Matching a required density of states near the Fermi level among films that contain tantalum

Among 14 films that contain tantalum, one with a density of states near the Fermi level of 0.56 states/eV per atom, within 0.03 states/eV per atom, is sought. Calculations use PBE in the unnamed code, one candidate per run.

For each candidate, the mean nearest-neighbour distance is available from earlier calculations. The values are as follows.

```
candidate         crystal structure                     film  mean nearest-neighbour distance (Å)
Ta2AsP(100)                    Imm2                    8.4 Å                                2.502
Ti3Ta2Mo5(010)                    –  12 Å, Ta at the surface                                2.680
TaN(11-20)                  WC type                    8.9 Å                                2.161
HfTa3V2C6(11-20)                  –   9 Å, Hf at the surface                                2.126
Ta2C(001)                     Fd-3m                    4.4 Å                                2.168
TaNbRu2(110)                 P4/mmm                    4.3 Å                                2.617
HfTaNb2C3(11-20)                R3m                    4.8 Å                                2.108
Ta4InTe4Se4(001)              F-43m                   16.8 Å                                2.630
TaNbN(100)                   P4/nmm                    6.3 Å                                2.116
Ta3NbWC5(100)                     –    9 Å, W at the surface                                2.094
ZrTa2N3(10-10)                P-62m                    4.6 Å                                2.002
HfTa2C3(001)                   Immm                    4.8 Å                                2.211
Hf3TaCdPt(100)                    –  12 Å, Ta at the surface                                2.786
Ta9Fe2(111)                       –  10 Å, Fe at the surface                                2.640
```

The choice is guided by earlier results for films that contain tantalum: where the mean nearest-neighbour distance is larger, the density of states near the Fermi level is mostly higher as well. The first candidate is Ta9Fe2(111), with a density of states near the Fermi level of 1.43 states/eV per atom. The value is too high. ZrTa2N3(10-10), whose mean nearest-neighbour distance is smaller at 2.002 Å, gives 0.56 states/eV per atom. That meets the target within the tolerance. This crystal is the one sought, and the search ends here.